Picking one of the crystals of three elements by its minimum direct gap

Using r2SCAN in VASP, I went through 11 crystals of three elements one at a time to find one with a minimum direct gap of 1.829 eV, allowing 0.090 eV. The table below lists the formation energy of each candidate, taken from earlier calculations.

| candidate | structure | formation energy (eV/atom) |
|---|---|---|
| HfPtSi | half-Heusler | -1.133 |
| Al2InN3 | I-4m2 | -1.090 |
| GaAlAs2 | Pmc2_1 | -0.533 |
| GeSnO4 | P-6m2 | -1.503 |
| GaInSe2 | I222 | -0.510 |
| NaSrSb | half-Heusler | -0.980 |
| RbNaH2 | P4/mmm | -0.162 |
| Tl2HgTe4 | I-4 | -0.163 |
| RbBSe3 | P2_1/c | -0.670 |
| In2TeO | Ima2 | -0.672 |
| NaCdP | P6_3mc | -0.370 |

Among crystals of three elements, earlier results showed formation energy and minimum direct gap mostly moving in opposite directions: a higher formation energy usually meant a smaller minimum direct gap. This guided the choice. The search began with Al2InN3, for which I got 2.219 eV. Since the value was too high, I went for In2TeO, with a higher formation energy of -0.672 eV/atom. It came out at 1.133 eV. A linear estimate from the previous two results put the target at a formation energy near -0.940 eV/atom. Next was NaSrSb, whose formation energy of -0.980 eV/atom was the closest left, and it came out at 2.084 eV. No untried candidate had a formation energy between -0.980 eV/atom and -0.672 eV/atom, which is where the results and the search rule placed the crystal we were after. I closed the search at that point. The closest value came from NaSrSb, at 2.084 eV.